Ionisation energy across films with (110) faces that contain oxygen: search for a target value

Sought here is a crystal among 12 films with (110) faces that contain oxygen with an ionisation energy of 7.241 eV, within 0.100 eV. Values come from PBEsol in the unnamed plane-wave code, one candidate at a time.

Known values of the band gap, from earlier calculations, for each candidate:

\begin{tabular}{lrrr}
\hline
candidate & crystal structure & film & band gap (eV) \\
\hline
ThGeO4(110) & I4\_1/amd & 12.8 Å & 3.46 \\
Ti3Pb2O8(110) & C2/m & 5.3 Å & 2.72 \\
LaTaO4(110) & Cmc2\_1 & 11.4 Å & 3.95 \\
Cu4SeO(110) & P-43m & 13.2 Å & 0.36 \\
Th5Si5S4O16(110) & – & 13 Å, S at the surface & 2.08 \\
Ca3CdO4(110) & P4/mmm & 4.8 Å & 1.90 \\
ZnO(110) & P4\_2/mnm & 9.8 Å & 1.12 \\
AlWO4(110) & C2/m & 9.7 Å & 1.01 \\
Bi2SeO6(110) & Ccce & 10.7 Å & 2.58 \\
Ba2FeBiO6(110) & Fm-3m & 11.7 Å & 0.18 \\
HfSiO4(110) & I4\_1/amd & 7.0 Å & 4.28 \\
Sc2Si2O7(110) & C2/m & 15.2 Å & 4.11 \\
\hline
\end{tabular}

The choice is guided by earlier results for films with (110) faces that contain oxygen: where the band gap is larger, the ionisation energy is mostly higher too. The first candidate is Bi2SeO6(110), and its ionisation energy comes out as 6.599 eV. Since the result falls short of the target, ThGeO4(110) follows, with a larger band gap of 3.46 eV, and yields 7.092 eV. Drawing a straight line through the last two points suggests a band gap of roughly 3.73 eV, so LaTaO4(110) (3.95 eV) is next. It gives 5.763 eV. The result for LaTaO4(110) moved away from the target, against the rule of thumb, so band gap is not all that counts. The search goes on. With the value too low, HfSiO4(110) is tried next for its larger band gap of 4.28 eV. Result: 7.869 eV. From the last two results, a straight line points to a band gap near 4.18 eV. Running Sc2Si2O7(110), at 4.11 eV, gives 7.215 eV. That matches the target of 7.241 eV, so this is the crystal the search was looking for. Total: five runs.